You wanted to know which of the 8 films with (110) faces has a surface energy of 2.356 J/m², within 0.070 J/m². Since the surface energy has to be calculated for one candidate at a time, I ran them one after another with PBEsol in SIESTA. The table below lists the mean nearest-neighbour distance of each candidate, taken from earlier calculations.

| candidate | crystal structure | film | mean nearest-neighbour distance (Å) |
|---|---|---|---|
| LiIn(110) | CsCl type | 9.4 Å | 2.9550 |
| LuAu(110) | CsCl type | 9.8 Å | 2.9129 |
| Ti2ZnSi(110) | Pmmm | 4.5 Å | 2.6290 |
| CsTlICl(110) | P4mm | 10.2 Å | 3.1441 |
| LiAg2Sn(110) | Heusler | 4.6 Å | 2.7867 |
| Cu(110) | fcc | 6.3 Å | 2.4596 |
| LiMgSn(110) | half-Heusler | 9.0 Å | 2.7774 |
| Al2NiRh(110) | P4/mmm | 4.2 Å | 2.4873 |

Earlier results for films with (110) faces show that those with a larger mean nearest-neighbour distance mostly have a lower surface energy, and I used this to guide the choice. To begin with I took LiMgSn(110), which gave 0.476 J/m². The value fell short, so I went on to Cu(110), whose mean nearest-neighbour distance of 2.4596 Å is smaller. It came out at 2.357 J/m². That makes this crystal the one being looked for, and the search stops here.